We used LAMMPS 22 Jul 2025 with EAM to work out which strain along [100] under uniaxial stress gave Al4Ni3 (C2/m) a volume per atom of 13.822 Å³, allowing 0.006 Å³ either way. Only the settings -2.4, -1.6, -0.8 and 0 % are admissible for the calculations.

We opened with a run at 0 %. It returned 13.898 Å³. Since stretching a crystal usually gives it more volume, and our value was too high, we went to -0.8 % next. It came out at 13.868 Å³. We drew a straight line through the last two points, which hit the target near -2.03 %. We ran at -2.4 %, the closest setting we had, and got 13.810 Å³. With the target caught between the runs at -2.4 % and -0.8 %, the next step was -1.6 %, between them. The result was 13.840 Å³. The target, 13.822 Å³, fell between the results for -2.4 % and -1.6 %, two settings right next to each other. Neither result was close enough, so the search stopped there. The best we had was -2.4 %, at 13.810 Å³. Interpolating linearly, we estimated that the target lay at about -2.08 %.